Screening films that contain lanthanum for a target ionisation energy

This search covers 11 films that contain lanthanum. We seek an ionisation energy of 4.0 eV within 0.1 eV. Each candidate is calculated in turn with PBE in the unnamed plane-wave code.

Earlier calculations provide the following values of band gap.

| candidate | crystal structure | film | band gap (eV) |
|---|---|---|---|
| KLaHf2O6(100) | Imm2 | 11.7 Å | 3.7 |
| NaLaO2(110) | I4_1/amd | 6.8 Å | 1.9 |
| LaAgSO(100) | P4/nmm | 16.4 Å | 1.1 |
| LaY4N5(11-20) | R-3m | 7.0 Å | 0.9 |
| LaInCu2O4(010) | C2/m | 3.6 Å | 1.6 |
| LaErO3(11-20) | P3m1 | 3.8 Å | 0.9 |
| LaGaO3(11-20) | R-3c | 5.6 Å | 2.9 |
| La2ScFeO6(11-20) | P-6m2 | 7.6 Å | 0.3 |
| LaHS(100) | P4/nmm | 12.2 Å | 0.8 |
| La2O3(0001) | P-3m1 | 6.2 Å | 3.8 |
| Na5La3Lu2O10(110) | – | 8 Å, Lu at the surface | 2.0 |

This trend holds for films that contain lanthanum in earlier results: a larger band gap mostly means a higher ionisation energy. It guides the next choice.

We start with La2O3(0001). It gives 5.6 eV. Too high, so a crystal with a smaller band gap is tried: Na5La3Lu2O10(110), at 2.0 eV, which gives 4.3 eV. Linear estimate: a band gap of about 1.6 eV. Nearest remaining candidate: LaInCu2O4(010), at 1.6 eV. Result: 4.9 eV. Against expectation, LaInCu2O4(010) moved the result away from the target. Band gap is only part of the picture. The search continues. Since the value is too high, we try LaHS(100). Its band gap of 0.8 eV is smaller. The result is 3.8 eV. Below the target, the search moves to a larger band gap and takes LaAgSO(100) (1.1 eV). This gives 4.0 eV. This crystal matches the target of 4.0 eV. No further candidates are needed.